# Dependence of the density of CaCuSnO4 (I4mm) on the pressure

For CaCuSnO4 (I4mm), the pressure is varied until the calculated density equals 5.71 g/cm³ within 0.01 g/cm³. All runs use MACE-MPA-0 in MACE 0.3.16. Calculations are available only at the settings 0, 1.5, 3 and 6 GPa.

A first calculation at 0 GPa gives a value of 5.58 g/cm³.

It is established that pressure raises the density. Since the value so far is too low, the search moved to 3 GPa, where the calculation gave 5.71 g/cm³.

Since this value is within the tolerance of the target value, no further runs are needed.